### The mean nearest-neighbour distance of crystals of space group I4/mmm and a search for a target value

Our candidates are 9 crystals of space group I4/mmm. The goal is a mean nearest-neighbour distance of 2.6054 Å, within 0.0300 Å. Each calculation uses PBEsol in SIESTA and covers one crystal.

The mean atomic mass is already known for every candidate. Here it is:

| candidate | mean atomic mass (u) |
|---|---|
| CrMo2 | 81.30 |
| SrC2 | 37.21 |
| Cu | 63.55 |
| BaCo2As2 | 81.01 |
| V2O5 | 25.98 |
| Cu2BC2 | 32.38 |
| TiH2 | 16.63 |
| Ba4CaO5 | 66.94 |
| Ba4ZrTiSn2O12 | 55.89 |

To choose, we use what earlier results show for crystals of space group I4/mmm. Those with a higher mean atomic mass mostly have a larger mean nearest-neighbour distance as well. First candidate: Ba4CaO5. Its mean nearest-neighbour distance is 2.5330 Å. We are below the target. So we look for a higher mean atomic mass. BaCo2As2, at 81.01 u, gives 2.5210 Å. BaCo2As2 moved us away from the target. The mean atomic mass alone does not decide the result. The search continues. We are below the target. So we look for a higher mean atomic mass. CrMo2, at 81.30 u, gives 2.6110 Å. That is close enough to 2.6054 Å. This crystal is the one we wanted.